Here the task is to find which biaxial strain in the (0001) plane gives AlBAsN (P-6m2) a volume per atom of 15.36 Å³, within 0.02 Å³, and LDA calculations in Quantum ESPRESSO 7.5 do the work. Now, runs can be done at -0.5, 0, +0.5 and +1 %, but not at any other setting.

Beginning at +0.5 %, the result is 15.24 Å³. The value so far is too low, and since stretching a crystal usually gives it more volume, the next setting to try is +1 %, which gives 15.36 Å³. That is within the tolerance of the target, so the search stops here.